## Finding the biaxial strain in the (0001) plane that gives BN (P6_3/mmc) the wanted minimum optical phonon frequency

For BN (P6_3/mmc), which biaxial strain in the (0001) plane gives a minimum optical phonon frequency of 43.9 cm⁻¹ within 0.4 cm⁻¹? Calculations with vdW-DF-cx in VASP answer this. The run grid is fixed at -1, 0, +1 and +2 %. Points between these settings cannot be run.

Start at 0 %. Result: 40.1 cm⁻¹.

The value is below target. To find the direction, we run at +1 %. Result: 43.6 cm⁻¹.

That meets the target of 43.9 cm⁻¹ within the tolerance. No further runs are needed.